### Tuning the c-axis Drude plasma energy of Al (fcc) through the biaxial strain in the (001) plane

The question here is at which biaxial strain in the (001) plane the c-axis Drude plasma energy of Al (fcc) comes to 12.606 eV, to within 0.020 eV. Calculations with PBEsol in SIESTA are used to find it. Keep in mind that runs are possible at -1.5, -0.75, +0.75 and +1.5 % and at no other settings.

We start with +1.5 % and obtain 12.303 eV. Since the first run sat at an extreme setting and gave too low a value, only one direction is left to search. The next run used +0.75 %. It gave 12.357 eV. The direction was right, but the target is not yet reached. Going on to −1.5 %, we obtain 12.604 eV. This value is close enough to the target, so the search is finished.